This search concerned the biaxial strain in the (001) plane needed for PtIrGe2 (Pmn2_1) to reach a density of 14.10 g/cm³, within 0.02 g/cm³. The density was calculated with r2SCAN, using VASP 6.6.1. Runs were possible at -1.6, -0.8, 0, +0.8 and +1.6 % and at no intermediate or further settings.

The search began at -0.8 %, which gave 13.99 g/cm³. At this stage the result was too low. It is known that stretching a crystal usually lowers its density, so the search moved to -1.6 %. There the value was 14.10 g/cm³. Since this fell within the tolerance, the search stopped after two runs.